My aim was to find the thickness of a film with (001) faces for which the band gap of LiScO2 (P4_12_12) comes to 3.254 eV with an accuracy of 0.010 eV. I did this with PBEsol in Quantum ESPRESSO. My calculations are limited to the settings 4.9, 6.6, 8.2 and 9.9 Å.

At 6.6 Å, where I began, the value came out as 3.396 eV. The first result was too high. To see which direction would bring it down, I also calculated at 4.9 Å and got 3.248 eV. The result is within the tolerance, which ended the search after two runs.